We want to find, among 11 crystals that contain aluminium, one with a band gap of 0.510 eV (within 0.050 eV). Each candidate is calculated in turn using HSE06 in PySCF 2.15.1. The atomic positions and cell shapes were taken from a prior PBE relaxation. The mean atomic mass is already known for every candidate, as listed below.

| candidate | structure | mean atomic mass (u) |
|---|---|---|
| AlBP2 | P3m1 | 24.93 |
| AlCl3 | ReO3 type | 33.33 |
| Al4SbAsP2 | P-42m | 45.82 |
| Al3InAs2P2 | Pm | 50.94 |
| AlGa2Sb3 | P3m1 | 88.62 |
| AlGa2BP4 | Pm | 37.64 |
| AlGaInAs3 | P3m1 | 72.72 |
| ScAlN2 | P4/mmm | 24.99 |
| AlIn2Sb2As | P3m1 | 95.84 |
| Al3BSb2As2 | Pmm2 | 60.64 |
| ScAlN2 | P3m1 | 24.99 |

Earlier results for crystals that contain aluminium suggest that a higher mean atomic mass usually goes with a smaller band gap, and we use that to guide the choice.

Starting with Al4SbAsP2, the calculated band gap is 1.196 eV. This is too high. Going to a higher mean atomic mass leads to Al3BSb2As2, at 60.64 u, which gives 0.531 eV. With this result the crystal counts as a match for 0.510 eV, and no further candidates need to be checked.